LDA calculations in CP2K are used to find the pressure at which the minimum direct gap of LaAgO2 (P6_3/mmc) equals 2.762 eV to within 0.009 eV. Runs are available at 0, 5, 10 and 20 GPa and at no other settings.

We begin at 5 GPa and obtain 2.888 eV.
The value lies above the target. One point does not show the direction of change, so we try 10 GPa next and get 2.839 eV.
From the last two results, a linear estimate places the target at roughly 17.9 GPa. The run at 20 GPa, the nearest available setting, yields 2.758 eV.
With this result inside the tolerance, we stop after three runs.

Each of the runs above appears in the table below, in the order it was made.

| pressure (GPa) | minimum direct gap (eV) |
|---|---|
| 5 | 2.888 |
| 10 | 2.839 |
| 20 | 2.758 |